Selecting a crystal by ionisation energy among films that contain oxygen

Task: among 11 films that contain oxygen, find one with an ionisation energy of 4.37 eV (tolerance 0.10 eV). Method: PBE, in GPAW 26.7.0, one candidate per run. Values of band gap from earlier calculations are as follows.

```
candidate         crystal structure                    film  band gap (eV)
SnPbO2(110)                    Imma                   3.9 Å           1.51
MgCdO2(110)                  P4/mmm                   4.6 Å           0.47
Mg3Zn2Sn3O8(100)                  –  8 Å, Sn at the surface           1.19
Mg5CdO6(100)                   C2/m                   9.2 Å           1.02
MgZn2HgO4(11-20)               P3m1                   6.7 Å           1.04
TiO2(100)                      C2/m                   5.9 Å           3.31
TaNbO5(010)                  P2_1/m                   7.7 Å           2.46
Li2CO3(001)                    C2/c                   8.7 Å           5.19
NaAuO2(100)                    C2/m                   6.0 Å           1.13
ZnP2O6(001)                    C2/c                   4.7 Å           2.73
LaNbSi2O8(100)                I-4m2                   3.5 Å           1.28
```

Among films that contain oxygen, a larger band gap has mostly gone with a higher ionisation energy in earlier results. The choice of candidate follows this trend.

First candidate: MgZn2HgO4(11-20), with an ionisation energy of 5.72 eV.

Above the target, so the choice moves to a smaller band gap. MgCdO2(110) (0.47 eV) gives 4.29 eV.

This meets the target of 4.37 eV, so the search ends with this crystal.